ZrAs2 (Pnma): adjusting share of As replaced by P to reach a target density

At which share of As replaced by P does the density of ZrAs2 (Pnma) reach 5.060 g/cm³, within 0.090 g/cm³? We answer this with PET-OMat-S calculations in UPET 0.3.1. The settings available for the runs are 0, 37.5, 50, 87.5 and 100 %, and no others.

First setting: 50 %. Result: 6.029 g/cm³.

That is too high. One run does not show which way to go, so a second run follows at 37.5 %. It gives 6.268 g/cm³.

This moved away from the target. We switch to the other side and run at 87.5 %, which gives 5.291 g/cm³.

A linear estimate based on the last two runs gives 99 %. Next is 100 %, the closest available setting, with a result of 5.042 g/cm³.

This is within the tolerance, so the search ends here.